**The strain along [0001] under uniaxial stress at which GaAlN2 (R-3m) reaches a chosen band gap**

We look for the strain along [0001] under uniaxial stress that brings the band gap of GaAlN2 (R-3m) to 2.00 eV, allowing a deviation of 0.01 eV. Each run uses LDA in Elk 10.4.9. The geometry of each crystal was taken from a previous relaxation with PBEsol. Runs are possible at -0.8, 0, +0.8 and +1.6 % and at no other setting.

We start at 0 %. The result is 2.20 eV.

The value is above the target. With only one run, the direction is not yet known, so we try +1.6 % as well and obtain 2.00 eV.

No more runs are needed, since this result is within the tolerance of the target.